The pressure is to be found at which Zr2TiPb3O9 (Cmmm) has a lattice parameter a of 5.6925 Å, within 0.0060 Å. Calculations are done with LDA in CP2K 2026.2. Only the settings 0, 3, 6 and 12 GPa can be used for runs.

At 0 GPa, the first result is 5.7231 Å. So far the result is too high. It is known that pressure usually shortens the lattice parameters. The next setting was therefore 3 GPa, which gave 5.6919 Å.

With this, the target of 5.6925 Å is matched within the tolerance. The search ends here. By interpolation, the exact target of 5.6925 Å corresponds to about 2.94 GPa.